# Maximum zone-centre phonon frequency without LO shift of ZnTe (P6_3mc) as a function of pressure

The aim is to establish the pressure for which the maximum zone-centre phonon frequency without LO shift of ZnTe (P6_3mc) lies within 0.80 cm⁻¹ of 284.10 cm⁻¹. To this end, runs at several settings were made with Stillinger-Weber in LAMMPS. The available settings are restricted to 0, 1, 2 and 4 GPa, and no intermediate values can be computed.

At 0 GPa, the starting point, the result is 279.66 cm⁻¹. The first run used a setting at one end of the available range, and its result was too low. Only settings on one side therefore remain, and the next run uses 2 GPa, which gives 288.95 cm⁻¹. A linear estimate from the last two results places the target near 1.0 GPa. The run is therefore made at 1 GPa, the closest setting available, and yields 284.44 cm⁻¹. The deviation from the target is within the tolerance, and the search ends here.

All runs discussed in this entry are summarised in the table below, in chronological order.

| pressure (GPa) | max. phonon at Γ, no LO shift (cm⁻¹) |
|---|---|
| 0 | 279.66 |
| 2 | 288.95 |
| 1 | 284.44 |